### Matching a target change in volume per atom of ZnS (zinc blende) through adjustment of the pressure

The question considered here is which pressure brings the change in volume per atom of ZnS (zinc blende) to −8.6 %, to within 0.4 %. It is answered by calculations in Quantum ESPRESSO with PBEsol. Runs were possible at 3, 6, 9 and 12 GPa only, and the discussion below is confined to these settings.

As a starting point, the calculation at 6 GPa gives −6.3 %. Because the value is too high and one run does not show which way to move, a second setting, 9 GPa, is tried. The result there is −8.7 %. This is sufficiently close to the target value of −8.6 %, and the search ends here.